WO3 (P4/ncc): search over share of W replaced by Mo for a target mean nearest-neighbour distance

Target for WO3 (P4/ncc): a mean nearest-neighbour distance of 1.842 Å, within 0.002 Å. I change the share of W replaced by Mo and calculate each setting with MACE-MPA-0 in MACE 0.3.16. I can only run the calculations at 0, 25, 50, 75 and 100 %.

I started at 0 % and got 1.885 Å.

My starting point was already at the end of the range, and the result there was too high. That leaves only one direction to go, so the next run was 50 %, which gave 1.849 Å.

Still short of the target after a step the right way. I tried 100 %, further on: 1.830 Å.

The last two runs, joined by a straight line, point to about 68 %. The closest I can take is 75 %, which gives 1.838 Å.

I have to stop without a match. The target of 1.842 Å falls between the results for 50 % and 75 %, and no setting lies between those two. Neither result is close enough. 75 % comes nearest, at 1.838 Å. Interpolating linearly, the target would be reached at about 66 %.

For the record, these are all the runs in the order they were made.

```
share replaced (%)  mean nearest-neighbour distance (Å)
0                                                 1.885
50                                                1.849
100                                               1.830
75                                                1.838
```